### Finding the biaxial strain in the (001) plane that gives W3MoO12 (I4mm) a target mean nearest-neighbour distance

At what biaxial strain in the (001) plane does the mean nearest-neighbour distance of W3MoO12 (I4mm) come to 1.8192 Å, within 0.0020 Å? To find out, we ran PET-OMAD-S calculations in UPET at several settings. Runs are only possible at the following settings: -3, -2, -1 and 0 %.

At 0 %, the first calculation yields 1.8249 Å. Our current value is too high. Physics points the way here: stretching a crystal usually moves its atoms apart. Following that, we moved to −2 % and obtained 1.8051 Å.

From a straight line through the previous two points, the target should lie at roughly −0.6 %. Running at the nearest setting, −1 %, gives 1.8145 Å. Between the neighbouring settings −1 % and 0 % the result passes the target of 1.8192 Å, yet neither of them lands within the tolerance. The closest we can get is −1 %, which gives 1.8145 Å. A linear estimate between the two places the target at about −0.5 %.